Task: among 13 crystals that contain phosphorus, find one with a band gap of 1.60 eV, within 0.05 eV. Each candidate is calculated in turn with r2SCAN+D4 in the unnamed plane-wave code.

Earlier calculations provide the formation energy. The table shows it for each candidate.

| candidate | structure | formation energy (eV/atom) |
|---|---|---|
| In2AsP | R3m | -0.368 |
| In7As6P | R3m | -0.368 |
| AlIn2AsP2 | P3m1 | -0.447 |
| Ga2In5P7 | R3m | -0.378 |
| AlGaIn2P4 | Cm | -0.484 |
| Zn2GaPN4 | I-4 | -0.660 |
| Al2In3P5 | I-4m2 | -0.496 |
| BP | zinc blende | -0.505 |
| Al2AsP | R3m | -0.667 |
| AlGa4InP6 | R3 | -0.512 |
| B6P5N | P31m | -0.448 |
| Ga5As2P3 | R3m | -0.485 |
| Ga2AsP | R3m | -0.477 |

The rule for crystals that contain phosphorus is simple. A higher formation energy mostly comes with a smaller band gap. So formation energy guides the search. The calculation for Al2AsP comes first. It gives a band gap of 1.72 eV. Above the target. The next candidate, Zn2GaPN4, has a higher formation energy of -0.660 eV/atom. It gives 2.94 eV. The rule of thumb did not hold for Zn2GaPN4. Its result moved away from the target. The formation energy is not all that counts. The search goes on. The next candidate, Ga2AsP, has a higher formation energy of -0.477 eV/atom and gives 1.53 eV. Linear estimate for the formation energy: about -0.486 eV/atom. Nearest remaining candidate: Ga5As2P3, with -0.485 eV/atom. Result: 1.62 eV. This crystal matches the target. The search ends.